Screening of crystals that contain nitrogen for a target minimum direct gap

The task is to find, among 13 crystals that contain nitrogen, one whose minimum direct gap equals 3.76 eV within 0.10 eV. Each candidate is calculated in turn with GPAW at the HSE06@PBE level. Structural relaxation was carried out in advance with PBEsol. Each candidate is listed with its mean atomic mass, which is known beforehand.

```json
[
  {"candidate": "Ga2InN3", "structure": "I-4m2", "mean atomic mass (u)": 49},
  {"candidate": "HfSn5N8", "structure": "F-43m", "mean atomic mass (u)": 63},
  {"candidate": "Sr3SbN", "structure": "Pm-3m", "mean atomic mass (u)": 80},
  {"candidate": "GaNO4", "structure": "I-4", "mean atomic mass (u)": 25},
  {"candidate": "YAlIn2N4", "structure": "Pm", "mean atomic mass (u)": 50},
  {"candidate": "Y2AlInN4", "structure": "P3m1", "mean atomic mass (u)": 47},
  {"candidate": "AlB3PN3", "structure": "Cm", "mean atomic mass (u)": 17},
  {"candidate": "AlBN2", "structure": "P-6m2", "mean atomic mass (u)": 16},
  {"candidate": "Li16Ta2N8O", "structure": "R-3", "mean atomic mass (u)": 22},
  {"candidate": "HfC5N8", "structure": "I-4", "mean atomic mass (u)": 25},
  {"candidate": "Rb2S3N2O3", "structure": "Pm", "mean atomic mass (u)": 34},
  {"candidate": "AlBPN", "structure": "P3m1", "mean atomic mass (u)": 21},
  {"candidate": "AlGa4BN6", "structure": "Cm", "mean atomic mass (u)": 33}
]
```

Earlier results for crystals that contain nitrogen show that a higher mean atomic mass mostly goes with a smaller minimum direct gap. This is used to guide the choice of candidates. Starting with AlB3PN3, the result is 1.87 eV. As the value lies below the target, AlBN2 is selected, having a lower mean atomic mass of 16 u. It gives 3.68 eV. This is the crystal that was sought, and the search ends after two runs.